The task is to find the pressure that brings the mean nearest-neighbour distance of SrSe (rock salt) to 3.06 Å, within 0.01 Å. Each run is a PBE calculation in ABINIT. Only the settings 0, 1, 2 and 4 GPa are open to us.

The starting point is 2 GPa. There the value is 3.10 Å.

At this point the value is too high. A known fact helps here: pressure usually brings the atoms closer together. It points the search toward 4 GPa. The value for 4 GPa is 3.06 Å. The result is close enough to 3.06 Å. The search is complete after two runs.